**Reaching a set volume per atom in WGe2 (I4/mmm) by adjusting the biaxial strain in the (100) plane**

Which biaxial strain in the (100) plane brings the volume per atom of WGe2 (I4/mmm) to 15.554 Å³, give or take 0.020 Å³? The answer comes from PBE calculations in CP2K 2026.2. Results are available for -0.5, 0, +0.5 and +1 %, and nowhere in between.

Starting at +0.5 % gives a value of 15.648 Å³.

So far the result is too high, and stretching a crystal usually gives it more volume. This points to −0.5 % as the next setting. It gives 15.435 Å³.

A straight line through the last two runs reaches the target at about +0.06 %. The nearest available setting is 0 %, which gives 15.541 Å³.

This is within the tolerance, so the search ends here.